Among 12 crystals of space group P-6m2, we look for one with a mean nearest-neighbour distance of 2.0863 Å, to within 0.0400 Å. Candidates are calculated one after another with PBEsol in VASP.

Known in advance for every candidate: the mean atomic mass.

```
candidate   mean atomic mass (u)
Cd3Te2Se                  111.90
InNi2Ag3                   92.64
CrFeB4                     25.18
Al4Ag                      43.16
Co4SiGe                    56.07
Sc2MoN2O2                  35.12
Sc5GaN6                    31.55
In2Ag3Au                  125.04
CoNi2Ru                    69.35
Mn2FeCoGe2                 61.65
ScVInC                     55.68
Al5GaN6                    24.06
```

In earlier results for crystals of space group P-6m2, the mean atomic mass and the mean nearest-neighbour distance mostly rise together: a higher mean atomic mass, a larger mean nearest-neighbour distance. This trend guides the search among the candidates.

The first candidate is Mn2FeCoGe2. Its mean nearest-neighbour distance comes out at 2.3705 Å. The value is above the target. The next candidate, Sc2MoN2O2, has a lower mean atomic mass of 35.12 u and yields 2.0869 Å. This crystal meets the target 2.0863 Å within the tolerance, so it is the one sought. The search ends after two runs.